At what pressure does the density of BiP3Te4Se2 (Imm2) come to 6.52 g/cm³, within 0.04 g/cm³? To answer this, we carried out r2SCAN calculations with VASP 6.6.1. Runs could be performed only at 0, 2, 4 and 6 GPa.

At 0 GPa, the first calculation yields 6.21 g/cm³.
Our value is too low. We know that pressure raises the density, so the next setting to try is 2 GPa, and it yields 6.53 g/cm³.
This value is close enough to the target of 6.52 g/cm³, and no further runs are needed.
Between the runs, an interpolated estimate for exactly 6.52 g/cm³ is about 1.94 GPa.